Calculations with PBEsol, carried out in VASP 6.6.1, were used to determine the thickness of a film with (10-10) faces at which the electron affinity of ZnS (wurtzite) equals 3.767 eV within 0.008 eV. The search is restricted to the computed settings, namely 6.6, 9.8, 13.1 and 16.4 Å.

The run at 6.6 Å, the first of the series, gives 3.592 eV. A value that is too low at the outermost setting leaves only one direction open. This was the outcome of the first run, and the search continued with 13.1 Å, which gave 3.730 eV. Continuing in the same direction, the calculation at 16.4 Å gives 3.762 eV. With this result the target of 3.767 eV is met within the tolerance, and the search ends.